The aim was a volume per atom of 17.36 Å³ for Li3Sb (Fm-3m), within 0.02 Å³, by varying the strain along [111] under uniaxial stress. Calculations used MACE-MPA-0 in MACE. Only -2.25, -1.5, -0.75 and 0 % are available as settings for the runs.

Starting at 0 %, we obtain 17.63 Å³.

It is known that stretching a crystal usually gives it more volume. The result so far was too high, so the next setting was −0.75 %. This gave 17.51 Å³.

From a straight line through the last two results, the target lies at about −1.69 %. At −1.5 %, the closest setting, the value is 17.37 Å³.

This lies within the tolerance, which ends the search after three runs.